The following question is considered: at which thickness of a film with (100) faces is a band gap of 3.23 eV obtained for ThSeO (P4/nmm), within 0.07 eV? It is answered by calculations with r2SCAN in the unnamed code. The settings open to calculation are restricted to 4, 6, 8 and 10 Å.

The first run, at 6 Å, gives 2.37 eV.

The result lies below the target, and one run does not indicate the direction of change. A second run is therefore made at 10 Å, giving 1.83 eV.

The last step went in the wrong direction, so the next run is made at 4 Å, on the other side. It gives 3.21 eV.

Since this falls within the tolerance, the search is complete, three runs having been made.